Our goal is a minimum direct gap of 3.63 eV, within 0.10 eV, and the candidates are 10 crystals with the rock-salt structure. Each is calculated separately with r2SCAN+D3(BJ) using GPAW.

For each candidate, the mean atomic mass is known in advance, as shown in the following table.

| candidate | mean atomic mass (u) |
|---|---|
| KBr | 59.50 |
| BaO | 76.66 |
| BaTe | 132.47 |
| KI | 83.00 |
| CuBr | 71.72 |
| GaN | 41.87 |
| CaSe | 59.52 |
| CaS | 36.07 |
| LiF | 12.97 |
| SrTe | 107.61 |

Earlier results for crystals with the rock-salt structure show that those with a higher mean atomic mass mostly have a smaller minimum direct gap. This trend guides the choice of which candidate to try next.

The search begins with GaN, which yields 3.35 eV. Since the value lies below the target, we turn to a crystal with a lower mean atomic mass, namely CaS with 36.07 u, and obtain 3.63 eV. With that, the search is over, since this crystal matches the target within the tolerance after two runs.